**Finding the biaxial strain in the (001) plane that gives HfPtSi (half-Heusler) a chosen phonon-limited electron mobility at 300 K normal to the strained plane**

Sought: the biaxial strain in the (001) plane at which HfPtSi (half-Heusler) has a phonon-limited electron mobility at 300 K normal to the strained plane of 41.4 cm²/(V s), within 2.0 cm²/(V s). Calculations with PBEsol in Quantum ESPRESSO 7.5. The mobility also draws on other calculations: HSE06 bands from VASP, and GGA electron–phonon couplings from Quantum ESPRESSO. The available settings are limited to -1.2, 0, +1.2 and +2.4 %.

Starting at 0 %, the result is 57.4 cm²/(V s). The result is too high, but a single run does not give the direction. At -1.2 %: 62.8 cm²/(V s). The step went the wrong way. Reversing to +1.2 % gives 41.0 cm²/(V s). That matches 41.4 cm²/(V s) within tolerance, and the search stops here, after three runs.